The search is among 16 crystals that contain palladium. The target is a Fermi velocity of 2.98 ×10⁵ m/s, within 0.20 ×10⁵ m/s. Calculations are made singly, with PBE in GPAW 26.7.0. Earlier calculations give the following values of volume per atom for the candidates.

<table>
<tr><th>candidate</th><th>structure</th><th>volume per atom (Å³)</th></tr>
<tr><td>MnFePdPt</td><td>Pmmm</td><td>14.464</td></tr>
<tr><td>NbPd3</td><td>I4/mmm</td><td>15.573</td></tr>
<tr><td>LiTlPd2</td><td>I4/mmm</td><td>16.610</td></tr>
<tr><td>CuPd3</td><td>Pmmm</td><td>14.619</td></tr>
<tr><td>Pd2Si</td><td>I4/mmm</td><td>15.747</td></tr>
<tr><td>CuPd2Sn</td><td>P3m1</td><td>17.028</td></tr>
<tr><td>MnPd</td><td>CsCl type</td><td>14.996</td></tr>
<tr><td>Ti2ZnPd</td><td>P4/mmm</td><td>15.754</td></tr>
<tr><td>Pd2Si</td><td>antifluorite</td><td>15.730</td></tr>
<tr><td>FeCo2Pd</td><td>P4mm</td><td>12.440</td></tr>
<tr><td>CoNiPdPt</td><td>P4mm</td><td>13.375</td></tr>
<tr><td>PdPtPbSb</td><td>P3m1</td><td>21.935</td></tr>
<tr><td>CoPd</td><td>R-3m</td><td>13.401</td></tr>
<tr><td>AlPd3</td><td>Cu3Au type</td><td>14.898</td></tr>
<tr><td>MgPd3</td><td>Cu3Au type</td><td>15.614</td></tr>
<tr><td>InCuAuPd</td><td>P3m1</td><td>19.628</td></tr>
</table>

The choice is guided by earlier results for crystals that contain palladium. In these, a larger volume per atom mostly went with a higher Fermi velocity.

The first candidate is CuPd2Sn. Its Fermi velocity comes out as 5.46 ×10⁵ m/s.

Too high a value is found. Next comes MnFePdPt, whose volume per atom is smaller, at 14.464 Å³. The result is 3.08 ×10⁵ m/s.

This crystal is accordingly the one looked for, and no further crystals are examined.